The question addressed is at which biaxial strain in the (0001) plane the in-plane stress of SnPbSeS (R3m) comes to −1.02 GPa, within 0.10 GPa. It is answered with PET-MAD-S 1.6 calculations in UPET 0.3.1. Runs are restricted to -1.6, -0.8, +0.8 and +1.6 %.

A first run is made at −0.8 % and gives −0.55 GPa.

The value obtained so far is too high. Since more stretching needs more tensile stress, −1.6 % was run next, and −1.07 GPa was obtained.

This lies within the tolerance of the target, and the search is stopped here.

For exactly −1.02 GPa, interpolation between the runs indicates a setting of about −1.523 %.